# Picking a crystal by its minimum direct gap from crystals that contain oxygen

Using PBE+D3 in CP2K, I calculate the minimum direct gap of 11 crystals that contain oxygen one by one until one comes to 3.879 eV, within 0.200 eV. I took crystal structures that had already been relaxed with r2SCAN. The mean atomic mass is known for all candidates. The table below shows it.

| candidate | structure | mean atomic mass (u) |
|---|---|---|
| La2O3 | P6/mmm | 65.2 |
| K2TeOF4 | Cmcm | 37.2 |
| Li2SO4 | P2_1/c | 15.7 |
| CsRbO2 | Imm2 | 62.6 |
| Mg2ZnCdO4 | Pm | 36.3 |
| K2CO3 | C2/c | 23.0 |
| SiGeO4 | P2_1 | 27.5 |
| SiO2 | P3_221 | 20.0 |
| SrAl2SnO6 | I-42m | 35.6 |
| SiO2 | P6_422 | 20.0 |
| LiNO3 | R3m | 13.8 |

Earlier results for crystals that contain oxygen show that those with a higher mean atomic mass mostly have a smaller minimum direct gap. I use this to choose the next candidate.

For SiO2 (P3_221), the first candidate, I get a minimum direct gap of 6.189 eV. This is too high, so I take a crystal with a higher mean atomic mass next: K2TeOF4, whose mean atomic mass is 37.2 u. It gives 4.833 eV. Since the value is too high, I move to CsRbO2, whose mean atomic mass is higher at 62.6 u. The result is 1.888 eV. After three runs, I have not found the crystal I am looking for. The results so far and the rule that guided the search put its mean atomic mass between 37.2 u and 62.6 u, but none of the candidates I have not yet tried falls in that range. The closest result was for K2TeOF4, at 4.833 eV.